Finding a given shear modulus among crystals that contain gallium

Calculations with MACE-MPA-0 in MACE are used, one candidate at a time, to find which of 10 crystals that contain gallium reaches a shear modulus of 24.71 GPa, allowing 2.00 GPa.

Values of the volume per atom from earlier calculations are available for all candidates and are shown below.

```
candidate    structure  volume per atom (Å³)
AlGaInN3            Cc                12.513
Ga2In2Sb3As        R3m                31.350
MgScGa3CdO8        R3m                11.749
Zn2GaNi3        P4/mmm                12.219
GaRu3Ge2        P6/mmm                16.864
AlGa3Sb2As2        R3m                26.780
Ti3Al2Ga          P2/m                15.969
GaInN2            R-3m                11.302
TaGaO4            P2/c                10.989
Ga2InSbAs2       I-4m2                27.834
```

The choice is guided by earlier results for crystals that contain gallium, in which the shear modulus mostly falls as the volume per atom rises.

The crystal TaGaO4 comes first, and its shear modulus turns out to be 81.20 GPa. Since the result lies above the target, the next candidate should have a larger volume per atom. The crystal Ga2InSbAs2, with 27.834 Å³, gives 24.85 GPa. The value is close enough to the target of 24.71 GPa, so the search ends with this crystal.